### The refractive index of crystals of space group Amm2 compared with a target value

Which of 12 crystals of space group Amm2 has a refractive index of 2.25, within 0.03? The refractive index is calculated for one candidate at a time, with PBE in VASP.

Earlier calculations provide the band gap of every candidate. The values are shown below.

| candidate | band gap (eV) |
|---|---|
| BaMgTi2O6 | 2.8 |
| BaSrZr2O6 | 3.2 |
| BaCaTi4Pb2O12 | 2.2 |
| CaTi2SnO6 | 1.8 |
| Sr2TiPbO6 | 0.9 |
| Li8SiGeO8 | 4.5 |
| TiGeO3 | 2.1 |
| NaLiCl2O8 | 5.4 |
| Li2TaNbO6 | 3.4 |
| SnPN3 | 1.3 |
| WMoO6 | 1.4 |
| BaCaTi2O6 | 2.3 |

Among crystals of space group Amm2, a larger band gap has mostly been found together with a lower refractive index in earlier results, and the selection was guided accordingly.

First, BaCaTi4Pb2O12 is calculated, giving a refractive index of 2.35. The last value lies above the target. Moving to a larger band gap, BaMgTi2O6 (2.8 eV) is calculated, and 2.24 is obtained. The target of 2.25 is matched within the tolerance by this crystal, and the search was closed after two runs.